Tuning the strain normal to the plane of In2CdO4 (spinel) by biaxial strain in the (001) plane

The question addressed here is what biaxial strain in the (001) plane gives In2CdO4 (spinel) a strain normal to the plane of -1.1 %, allowing a deviation of 0.2 %. It is answered by calculations with PET-MAD-S 1.6 in UPET. Results can be obtained at -1.5, -0.75, +0.75 and +1.5 %, but not at intermediate or further settings.

The value obtained at -0.75 %, the starting point, is 1.1 %. The result up to this point is too high. Given that a crystal that is stretched in a plane usually gets thinner across it, the setting +0.75 % is taken next, and it gives -1.0 %. As this lies within the tolerance around the target value, -1.1 %, the search stops here after two runs.